**Searching crystals that contain nitrogen for a chosen band gap**

Among 16 crystals that contain nitrogen, we search for one whose band gap equals 1.882 eV to within 0.100 eV. Each candidate is calculated in turn with PBEsol in VASP. For every candidate, the mean atomic mass is known in advance and is given in the following table.

```
candidate   structure  mean atomic mass (u)
Zr3C2N         I4/mmm                  52.0
ZrHfNb2N4        Pmm2                  63.9
AlIn2PN2        I-4m2                  52.6
Ta2Nb2CN3        C2/m                  75.2
Li2Nb2N3F3         C2                  29.9
Y2InN3           Immm                  55.8
Sc2AsN           P3m1                  44.7
ScAl5N6          C2/m                  22.0
Zr2AlWN4           Cm                  56.2
Y3AlN           Pm-3m                  61.5
Hf3Ge3N8         Imm2                  61.8
Cd2HgC3N6        C2/m                  45.5
In2SbN           P3m1                  91.4
ZrHf5N6O3          Cm                  74.4
Al3InN4          Pmm2                  31.5
LaCN2F           Cmcm                  39.6
```

For crystals that contain nitrogen, earlier results indicate that the band gap is mostly smaller where the mean atomic mass is higher. This relation helps in choosing which candidate to try. The search starts with In2SbN, whose band gap is found to be 0.000 eV. That falls short of the target, which points to a lower mean atomic mass. The next candidate is Y2InN3 (55.8 u), and it yields 1.190 eV. Drawing a straight line through the two most recent results, the target corresponds to a mean atomic mass of roughly 35.1 u. Of the candidates left, Al3InN4 (31.5 u) is nearest, and its result is 1.938 eV. This crystal is therefore the one being looked for, and the search stops.